**Finding a crystal with a given substitution energy among mercury-doped crystals**

The candidates are 13 mercury-doped crystals. The goal is a substitution energy of 3.454 eV, within 0.200 eV. We calculate the substitution energy of one candidate after another, with PBE in VASP 6.6.1.

The table below gives the distance to the site's neighbours for each candidate. The values come from earlier calculations.

```json
[
  {"candidate": "NaTeHO4", "crystal structure": "P2_1/c", "defect": "Hg-doped, cell of 28 atoms", "mean distance to neighbours (Å)": 2.4631},
  {"candidate": "Al3GaIn2N6", "crystal structure": "P3m1", "defect": "Hg-doped, cell of 36 atoms", "mean distance to neighbours (Å)": 2.2918},
  {"candidate": "LaIn5Ir", "crystal structure": "P4/mmm", "defect": "Hg-doped, cell of 28 atoms", "mean distance to neighbours (Å)": 3.3455},
  {"candidate": "AlGa2N3", "crystal structure": "P3m1", "defect": "Hg-doped, cell of 24 atoms", "mean distance to neighbours (Å)": 2.2224},
  {"candidate": "CrInH2O4", "crystal structure": "Pm", "defect": "Hg-doped, cell of 32 atoms", "mean distance to neighbours (Å)": 2.3490},
  {"candidate": "TaNbAl6", "crystal structure": "P4/mmm", "defect": "Hg-doped, cell of 32 atoms", "mean distance to neighbours (Å)": 2.8846},
  {"candidate": "NaBiO3", "crystal structure": "R-3", "defect": "Hg-doped, cell of 30 atoms", "mean distance to neighbours (Å)": 2.4572},
  {"candidate": "NbAl2Ni", "crystal structure": "I-4m2", "defect": "Hg-doped, cell of 36 atoms", "mean distance to neighbours (Å)": 2.8183},
  {"candidate": "Na3BN2", "crystal structure": "P2_1/c", "defect": "Hg-doped, cell of 24 atoms", "mean distance to neighbours (Å)": 2.0046},
  {"candidate": "Al2O3", "crystal structure": "C2/m", "defect": "Hg-doped, cell of 30 atoms", "mean distance to neighbours (Å)": 2.2611},
  {"candidate": "Al2GaInSb4", "crystal structure": "Pm", "defect": "Hg-doped, cell of 32 atoms", "mean distance to neighbours (Å)": 2.8142},
  {"candidate": "ZnTe", "crystal structure": "zinc blende", "defect": "Hg-doped, cell of 32 atoms", "mean distance to neighbours (Å)": 2.8386},
  {"candidate": "ZrAl3", "crystal structure": "I4/mmm", "defect": "Hg-doped, cell of 36 atoms", "mean distance to neighbours (Å)": 2.9716}
]
```

For mercury-doped crystals, those with a larger distance to the site's neighbours mostly have a lower substitution energy. This guides the choice.

The first candidate is Hg-doped Na3BN2. Its substitution energy comes out as 5.622 eV. The value is too high. A larger distance to the site's neighbours should help, so we try Hg-doped Al3GaIn2N6 (2.2918 Å). It gives 6.009 eV. The result for Hg-doped Al3GaIn2N6 moved away from the target. This goes against the rule of thumb. So the distance to the site's neighbours is not all that counts. The search goes on. Since that is too high, we pick Hg-doped Al2GaInSb4, whose distance to the site's neighbours is larger at 2.8142 Å. Its result is 0.798 eV. Linear estimate for the distance to the site's neighbours: about 2.5479 Å. Nearest remaining candidate: Hg-doped NaTeHO4, with 2.4631 Å. Result: 3.574 eV. The result meets 3.454 eV. This is the crystal we sought, found after four runs.